At which biaxial strain in the (001) plane does the mean nearest-neighbour distance of HfPtSi (half-Heusler) come to 2.5989 Å, within 0.0010 Å? I tried to answer this with AM05+SOC calculations in VASP 6.6.1. The settings available to me were limited to -1.2, 0, +1.2 and +2.4 %.

My first run, at 0 %, gives 2.6080 Å. So far the value was too high. It is well established that stretching a crystal usually moves its atoms apart, so the next setting to try was -1.2 %, and it gave 2.5995 Å. That result lies within the tolerance, so two runs were all it took.